The strain along [001] under uniaxial stress is varied for BeS (zinc blende). The aim is a volume per atom of 14.26 Å³, with a tolerance of 0.01 Å³. The unnamed code computes each run with r2SCAN. Only the following settings can be computed: -3, -2, -1 and 0 %.

At 0 %, the first run yields 14.43 Å³. The value so far is too high. We know that stretching a crystal usually gives it more volume. The next setting is therefore -2 %. It gives 14.30 Å³. From the last two runs, a straight line gives about -2.6 %. We take -3 %, the nearest setting. It returns 14.24 Å³. Setting -3 % and setting -2 % sit next to each other. Their results enclose 14.26 Å³. Neither is within the tolerance. We report -3 %, which gives 14.24 Å³. The target would be reached at about -2.7 % by linear interpolation.